We search among 11 crystals that contain iodine for one with a band gap of 0.453 eV within 0.080 eV, computing one candidate at a time with PBEsol in FLEUR MaX-R8.1. We take the crystal structures as relaxed with PBE+D3(BJ) and do not relax them again.

The following table gives the known mean atomic mass of each candidate:

| candidate | mean atomic mass (u) |
|---|---|
| CdI2 (P6_3mc) | 122.07 |
| CuAuICl (Pmm2) | 105.72 |
| PbI2 (CdI2 type) | 153.67 |
| NaAuICl (Pmm2) | 95.58 |
| AsI3 (R-3) | 113.91 |
| Mg2PI (R3m) | 51.62 |
| SbAsI6 (R3) | 119.76 |
| CuSbI2Cl2 (P3m1) | 85.00 |
| CdI2 (R-3m) | 122.07 |
| SbI3 (R-3) | 125.62 |
| Sr2CuI2O2 (I4/mmm) | 74.94 |

The choice follows a trend seen in earlier results for crystals that contain iodine. Those with a higher mean atomic mass mostly also have a larger band gap.

We begin with AsI3 and find 1.953 eV. This is too high, so we take a crystal with a lower mean atomic mass next: Sr2CuI2O2, whose mean atomic mass is 74.94 u. It gives 0.000 eV. From a linear estimate through the last two points, the target lies at a mean atomic mass of about 83.98 u. CuSbI2Cl2, at 85.00 u, comes closest and returns 0.000 eV. Since the result is too low, we go to a higher mean atomic mass: NaAuICl, at 95.58 u, gives 0.736 eV. The search ends here without a match. The results so far and the search rule place the wanted mean atomic mass between 85.00 u and 95.58 u, but none of the untried candidates falls in that range. The closest value comes from NaAuICl, at 0.736 eV.